## Finding one of the crystals that contain copper with the wanted basal-plane phonon-limited resistivity at 300 K

We have been working through 15 crystals that contain copper to find one with a basal-plane phonon-limited resistivity at 300 K of 15 μΩ cm, within 1 μΩ cm, by calculating the basal-plane phonon-limited resistivity at 300 K of each candidate in turn with PBEsol in the unnamed code. For each of the candidates, the Drude plasma energy is available from previous calculations, as shown below.

| candidate | structure | Drude plasma energy (eV) |
|---|---|---|
| In2Cu2Au | P3m1 | 6.84 |
| CuPt2 | CdI2 type | 7.52 |
| Ta2CuIr | I4/mmm | 5.72 |
| TaCuIr2 | P4/mmm | 3.56 |
| CaCu2Si2 | I4/mmm | 5.90 |
| Al3CuRu2 | P4/mmm | 5.16 |
| Cu3Sn | I4/mmm | 7.67 |
| CuAg2Sn | I-4m2 | 6.64 |
| Al4CuIr | I422 | 5.68 |
| CuPt | P4/mmm | 6.76 |
| LaCuSi | P6_3/mmc | 2.48 |
| CuAgSn2 | P-3m1 | 7.47 |
| CuIr2W | P4/mmm | 7.31 |
| AlCu2Pt | P-3m1 | 6.47 |
| Ta2AlCu | P4/mmm | 4.89 |

Within crystals that contain copper, earlier results show the Drude plasma energy and the basal-plane phonon-limited resistivity at 300 K moving in opposite directions for the most part, with a higher Drude plasma energy mostly meaning a lower basal-plane phonon-limited resistivity at 300 K, and this informed the order of the search.

1. We began with CuIr2W and obtained a basal-plane phonon-limited resistivity at 300 K of 11 μΩ cm.
2. This is too low, so we turned next to a crystal with a lower Drude plasma energy, namely CuAg2Sn, whose Drude plasma energy is 6.64 eV. It gave 8 μΩ cm.
3. The calculation for CuAg2Sn did not follow the rule of thumb and led away from the target, so the Drude plasma energy cannot be the whole story. We pressed on with the remaining candidates. As that fell short of the target, Al4CuIr followed, a crystal with a lower Drude plasma energy (5.68 eV), and it gave 15 μΩ cm.

With this result the sought crystal had been found, and no further candidates were examined.